Screening crystals of three elements for a target minimum direct gap

Among 10 crystals of three elements, we look for a minimum direct gap of 1.255 eV, within 0.080 eV, and run r2SCAN+D3(BJ) in GPAW on one candidate at a time. Before these calculations, we relax the crystal structures with r2SCAN.

The following table lists the mean atomic mass, known beforehand for every candidate.

```
candidate  structure  mean atomic mass (u)
AlGa2As3        P3m1                    65
Al5As3P2        Imm2                    42
K6ZnS4        P6_3mc                    39
Ga2AsP           R3m                    61
Ga3AsP2         P3m1                    58
Ga3InAs4        Amm2                    78
Si3GeO8           P3                    24
In5As3P2        Imm2                    86
AlGa2N3         Immm                    35
SrAl2As2    P6_3/mmc                    58
```

Among crystals of three elements, a higher mean atomic mass mostly goes with a smaller minimum direct gap, according to earlier results. The search uses this to pick the next candidate. We begin with Al5As3P2, which gives 1.803 eV. Too high. The next candidate, Ga3AsP2, has a higher mean atomic mass (58 u) and yields 1.754 eV. The result exceeds the target. We therefore pick Ga2AsP, whose mean atomic mass is higher at 61 u, and obtain 1.500 eV. Since the value lies above the target, we choose a higher mean atomic mass and calculate AlGa2As3 (65 u), which gives 1.306 eV. With this result the search finds its crystal and stops after four runs.